Target: density of MnCoNi3Pd3 (P-4m2) equal to 10.315 g/cm³, tolerance 0.010 g/cm³. Variable: biaxial strain in the (100) plane. Method: PBEsol. Program: VASP 6.6.1. Runs are available only at the following settings: -1.5, 0, +1.5 and +3 %.

Starting at 0 %, the result is 10.197 g/cm³. The current result is too low. It is known that stretching a crystal usually lowers its density. Accordingly, −1.5 % is chosen next. Result: 10.312 g/cm³. This meets the target within the tolerance, which concludes the search.